**On the elastic constant C33 of crystals of three elements and the choice of a crystal with a set value**

To find which of 14 crystals of three elements reaches an elastic constant C33 of 411 GPa to within 10 GPa, candidates were calculated in turn using PBE as implemented in VASP 6.6.1.

Values of the mean nearest-neighbour distance from earlier calculations are available for all candidates and are given in the table.

| candidate | mean nearest-neighbour distance (Å) |
|---|---|
| MgHfO3 (R-3) | 2.04 |
| In2CS (R3m) | 2.30 |
| SiGeSn2 (P3m1) | 2.61 |
| Sc3AlN4 (R-3m) | 2.20 |
| TiAlCu (P3m1) | 2.69 |
| AlInS3 (R-3) | 2.45 |
| TaCoRu2 (P4/mmm) | 2.70 |
| TaNbTe8 (P422) | 2.90 |
| MnFeNi2 (P4/mmm) | 2.53 |
| Ge2SnPb (P-4m2) | 2.73 |
| Al2GaN3 (P3m1) | 1.91 |
| TiCrC (R3m) | 2.01 |
| AlGa4P5 (I-4m2) | 2.38 |
| Sn4PbSe5 (I4/mmm) | 3.01 |

For crystals of three elements, earlier calculations indicate that the elastic constant C33 is mostly lower where the mean nearest-neighbour distance is larger. The search made use of this.

Starting with TaCoRu2, the calculation gives an elastic constant C33 of 366 GPa. The value being too low, the search turns to SiGeSn2, which has a smaller mean nearest-neighbour distance (2.61 Å). Its calculated value is 102 GPa. The outcome for SiGeSn2 runs counter to the expected trend, so the mean nearest-neighbour distance cannot be the sole guide. As the value is below the target, Al2GaN3 is chosen next for its smaller mean nearest-neighbour distance of 1.91 Å, and it gives 408 GPa. Its result meets the target of 411 GPa within the tolerance, which identifies it as the crystal sought.